## Searching among crystals with the rock-salt structure for a chosen transverse speed of sound

Among 10 crystals with the rock-salt structure, we look for one whose transverse speed of sound is 3.06 km/s, to within 0.10 km/s. Each candidate is calculated separately with PET-MAD-S 1.6, using UPET.

The table below lists the mean atomic mass of each candidate, which is already known.

| candidate | mean atomic mass (u) |
|---|---|
| HfC | 95.25 |
| YP | 59.94 |
| TaC | 96.48 |
| TiC | 29.94 |
| ZrC | 51.62 |
| SnSb | 120.23 |
| LaP | 84.94 |
| SnC | 65.36 |
| LaSb | 130.34 |
| YN | 51.46 |

In earlier results for crystals with the rock-salt structure, crystals whose mean atomic mass is higher mostly have a transverse speed of sound that is lower. This gives us a reasonable order in which to try the candidates. We start the search with YP and obtain 3.72 km/s. We are above the target, and a crystal with a higher mean atomic mass comes next: LaP, at 84.94 u. Its result is 3.07 km/s. Since this falls within the tolerance, this crystal is the answer, found after two runs.